In this example we wanted to know at which biaxial strain in the (110) plane the density of RuSn2 (I4/mcm) reached 9.557 g/cm³, within 0.020 g/cm³. We answered this with PBEsol calculations in the unnamed plane-wave code. We restricted ourselves to -2, -1, 0, +1 and +2 %, because no calculations could be carried out at any other setting.

The first run, at +2 %, gave 9.509 g/cm³.

We were too low at this stage. Since stretching a crystal usually lowers its density, we moved to 0 %, on the side that should correct this. That run gave 9.747 g/cm³.

The runs at 0 % and +2 % bracketed the target. We picked +1 % between them and got 9.625 g/cm³.

The results for +1 % and +2 % lay on either side of the target of 9.557 g/cm³, but each was outside the tolerance. Because +1 % and +2 % were adjacent settings, the search stopped here. The nearest result came from +2 %, at 9.509 g/cm³. Interpolating linearly, we found that the target would be met at about +1.6 %.